My question here is simple: what pressure brings the volume per atom of HfNiSi (half-Heusler) to 14.6 Å³, give or take 0.1 Å³? To find out, I ran r2SCAN calculations in VASP 6.6.1. The settings available to me were limited to 0, 4, 8 and 16 GPa.

I started at 0 GPa and got 15.8 Å³. So far the value was too high. It is well established that pressure lowers the volume per atom, so the next setting to try was 8 GPa, and it gave 15.1 Å³. The linear estimate from the last two runs is about 13.7 GPa. The nearest setting I can use is 16 GPa, which gives 14.6 Å³. That meets the target: at 16 GPa, the value is 14.6 Å³, after three runs in total.